### Biaxial strain in the (001) plane required for a given strain normal to the plane in In6SbAs4P (Pm)

Task: find the biaxial strain in the (001) plane at which In6SbAs4P (Pm) has a strain normal to the plane of −1.09 % (tolerance 0.10 %). Calculations are run with r2SCAN in VASP 6.6.1. Only the settings -2, -1, +1 and +2 % are available for calculation.

The first run is made at +1 %. Result: −0.57 %. Because a crystal that is stretched in a plane usually gets thinner across it, and the value obtained so far is too high, the search was moved to +2 %. This run gave −1.15 %. This is within the tolerance, and the search ends. For exactly −1.09 %, interpolation between runs gives about +1.90 %.